**In search of the right pressure: the mean nearest-neighbour distance of ZnIn2SnO6 (P-6m2)**

Using PET-OMAD-S in UPET 0.3.1, I looked for the pressure at which the mean nearest-neighbour distance of ZnIn2SnO6 (P-6m2) equals 1.997 Å to within 0.003 Å. The settings available to me were limited to 0, 5, 10 and 15 GPa.

I began with 0 GPa, which gives 2.037 Å. So far the value was too high. It is well established that pressure usually brings the atoms closer together, so the next setting to try was 5 GPa, and it gave 2.016 Å. A straight line through the last two runs reaches the target at about 9.5 GPa. The nearest setting available is 10 GPa, and it gives 1.999 Å. This falls within the tolerance, and I stopped there.